**Matching a required maximum gap near the Fermi level within point defects in crystals that contain zirconium**

The maximum gap near the Fermi level of 9 point defects in crystals that contain zirconium is calculated one candidate at a time, with PBEsol in GPAW, until one reaches 1.25 eV within 0.08 eV. Earlier calculations give the distance to the site's neighbours for each candidate, as follows.

```
candidate  crystal structure                             defect  mean distance to neighbours (Å)
ZrPtGe          half-Heusler         Ta-doped, cell of 24 atoms                            2.576
ZrTi3O8                 C222         In-doped, cell of 36 atoms                            2.149
ZrHfTiSe6                  –  Bi-doped, sheet, cell of 36 atoms                            2.866
ZrHfGe2O8                I-4          F-doped, cell of 24 atoms                            2.078
Zr3GeO8                I-42m          V-doped, cell of 24 atoms                            2.108
ZrHfO4                P2_1/m         In-doped, cell of 24 atoms                            2.217
ZrO2                P4_2/nmc          P-doped, cell of 24 atoms                            2.372
ZrSe2                 Pca2_1         Hf-doped, cell of 24 atoms                            2.717
Zr3HfS8                   Pm          Y-doped, cell of 24 atoms                            2.713
```

Within point defects in crystals that contain zirconium, earlier results show distance to the site's neighbours and maximum gap near the Fermi level mostly moving in opposite directions, a larger distance to the site's neighbours with a smaller maximum gap near the Fermi level. This guides the search.

The search starts with P-doped ZrO2, which gives 1.44 eV. This is too high, so the next candidate has a larger distance to the site's neighbours: Ta-doped ZrPtGe, with 2.576 Å. It gives 1.28 eV. This meets the target within the tolerance, so the search ends here with this crystal.